Using VASP with HSEsol, the ionisation energy is calculated for one candidate at a time, to find which of 12 films that contain silicon has a value of 7.5 eV, within 0.1 eV. For the relaxation of the crystal structures, PBEsol was used, a different method from the one behind these values. The table below lists the band gap of each candidate, taken from earlier calculations.

<table>
<tr><th>candidate</th><th>crystal structure</th><th>film</th><th>band gap (eV)</th></tr>
<tr><td>SiO2(110)</td><td>I-42d</td><td>8.8 Å</td><td>5.38</td></tr>
<tr><td>TiSiN2O(010)</td><td>Cc</td><td>5.8 Å</td><td>3.21</td></tr>
<tr><td>Si2Sn(100)</td><td>I4_1/amd</td><td>4.1 Å, H-capped</td><td>2.00</td></tr>
<tr><td>Si3GeC2(010)</td><td>Cc</td><td>15.1 Å</td><td>0.31</td></tr>
<tr><td>SiGeN2O(010)</td><td>Cm</td><td>7.5 Å</td><td>3.06</td></tr>
<tr><td>Si3GeSn2(100)</td><td>I-4m2</td><td>8.3 Å, H-capped</td><td>1.49</td></tr>
<tr><td>SiGeSn2(11-20)</td><td>R3m</td><td>8.6 Å, H-capped</td><td>1.51</td></tr>
<tr><td>SiGe(110)</td><td>zinc blende</td><td>9.8 Å, H-capped</td><td>1.65</td></tr>
<tr><td>Si3Sn(11-20)</td><td>R3m</td><td>6.1 Å, H-capped</td><td>2.04</td></tr>
<tr><td>SiGeSn(100)</td><td>C2/m</td><td>6.2 Å, H-capped</td><td>1.70</td></tr>
<tr><td>SiS2(110)</td><td>I-42d</td><td>7.8 Å</td><td>3.32</td></tr>
<tr><td>LaNbSi2O8(100)</td><td>I-4m2</td><td>10.3 Å</td><td>3.91</td></tr>
</table>

The choice of candidates was guided by a trend seen in earlier results for films that contain silicon: those with a larger band gap mostly have a higher ionisation energy.

For the first candidate, SiGeSn2(11-20), the calculated ionisation energy is 4.9 eV. The result lies below the target, so LaNbSi2O8(100) is tried next, as its band gap is larger (3.91 eV). It gives 8.1 eV. The last two results give a straight line. The target lies at a band gap of about 3.46 eV. Of the candidates left, SiS2(110) is closest (3.32 eV). It gives 7.5 eV. The result is within the tolerance, which means this crystal is the answer, found after three runs.